The question is which of 11 films that contain phosphorus reaches an ionisation energy of 6.023 eV, within 0.030 eV. We answer it by calculating one candidate after the other with HSE06@PBE in GPAW. The crystal structures used here had been relaxed beforehand with PBEsol. The band gap of each candidate is known from earlier calculations and is listed below.

```
candidate       crystal structure    film  band gap (eV)
Al2GaAs2P(100)               Imm2   9.9 Å            1.4
GaP(110)              zinc blende   3.8 Å            2.6
BeSnP2(110)                 I-42d   5.7 Å            0.6
Al3In2P5(100)                Imm2   6.0 Å            1.1
Ca4SbPO(100)                 I4mm   9.1 Å            0.7
GaInAsP(010)                   Pm  14.2 Å            1.6
Al2AsP(010)                Pmc2_1   6.8 Å            2.1
Ga3AsP2(11-20)               P3m1   3.9 Å            2.4
GaIn2AsP2(010)               Imm2   6.1 Å            1.0
AlGa2P2N(100)                Imm2   7.2 Å            1.3
AlB3PN3(010)                   Cm   4.2 Å            1.5
```

Earlier results for films that contain phosphorus show that those with a larger band gap mostly have a higher ionisation energy. We use this to guide the choice.

First we calculate AlB3PN3(010) and find 5.873 eV.

We fall short of the target, so the next candidate is GaInAsP(010), with a larger band gap of 1.6 eV. Its result is 5.407 eV.

Contrary to the rule of thumb, GaInAsP(010) took us further from the target. The band gap is evidently not the only factor, so we carry on. Since we are below the target, we choose a crystal with a larger band gap. Al2AsP(010), at 2.1 eV, gives 5.762 eV.

The result is below the target. We therefore try Ga3AsP2(11-20), with a larger band gap of 2.4 eV, and obtain 5.866 eV.

The value lies below the target. Moving to a larger band gap, we calculate GaP(110), whose band gap is 2.6 eV, and get 6.032 eV.

This value is within the tolerance, so this crystal is the one we wanted.